Among 9 crystals that contain cobalt, the aim is to find one whose volume per atom is 11.62 Å³, within 0.10 Å³. Each candidate is calculated in turn with EAM using LAMMPS 22 Jul 2025.

The mean atomic mass of each candidate is already known and is listed below:

| candidate | structure | mean atomic mass (u) |
|---|---|---|
| CoNiPd2 | Pmm2 | 82.62 |
| CoMo3 | R-3m | 86.70 |
| Co3Pd | R-3m | 70.80 |
| Co3PdPt2 | P4/mmm | 112.23 |
| FeCo9 | P-6m2 | 58.62 |
| Fe2Co3Pd3 | Pmmm | 75.97 |
| FeCoAgPb | F-43m | 107.46 |
| CoPd5 | C2/m | 98.51 |
| Fe2CoNi2Pd3 | Amm2 | 75.91 |

For crystals that contain cobalt, earlier results suggest that the volume per atom is mostly larger where the mean atomic mass is higher. The choice of candidates follows this trend. The calculation for Fe2Co3Pd3, the first candidate, gives 12.82 Å³. That is too high, so a crystal with a lower mean atomic mass comes next: FeCo9, whose mean atomic mass is 58.62 u. It gives 11.16 Å³. To bring the value up, a crystal with a higher mean atomic mass is chosen: Co3Pd, at 70.80 u. It gives 12.28 Å³. The search ended without a match. Judging by the results so far and the rule that guided the search, the wanted crystal should have a mean atomic mass between 58.62 u and 70.80 u, but none of the untried candidates falls in that range. The closest result was that of FeCo9, at 11.16 Å³.